# Target lattice parameter a of Co7Pd6Pt (P4/mmm): scan over pressure

This search looked for the pressure at which Co7Pd6Pt (P4/mmm) had a lattice parameter a of 2.6229 Å, within 0.0020 Å. All runs used EAM in LAMMPS 22 Jul 2025. Only the settings 0, 4, 8, 12 and 16 GPa were accessible to the calculations.

Starting at 0 GPa, the calculation returned 2.6721 Å.

The next setting followed from physics: pressure usually shortens the lattice parameters. As the value was too high, we ran 8 GPa, which gave 2.6413 Å.

A straight line through the last two runs reached the target at about 12.8 GPa. The nearest available setting was 12 GPa, which gave 2.6282 Å.

Since the last step had not gone far enough, the next run was at 16 GPa. The result was 2.6164 Å.

No setting met the requirement. The neighbouring settings 12 GPa and 16 GPa gave results on either side of 2.6229 Å, and both were outside the tolerance. 12 GPa came closest, at 2.6282 Å, and linear interpolation placed the target at roughly 13.8 GPa.